At what share of P replaced by As does the volume per atom of Al2Ga3P5 (Cm) reach 22.04 Å³, within 0.10 Å³? We answer this with LDA calculations in VASP. Only 0, 40, 60, 80 and 100 % can be used as settings for the runs.

The run at 100 % comes out at 22.26 Å³.
Starting from an extreme setting gave a value above the target. That leaves only the settings on one side, and 60 % comes next, at 21.25 Å³.
Since 60 % and 100 % bracket the target, the next run is at 80 %, which gives 21.74 Å³.
The search ends without a match. The results for 80 % and 100 %, which are neighbours, bracket 22.04 Å³, yet both fall outside the tolerance. 100 % comes closest with 22.26 Å³. Linear interpolation puts the target at about 92 %.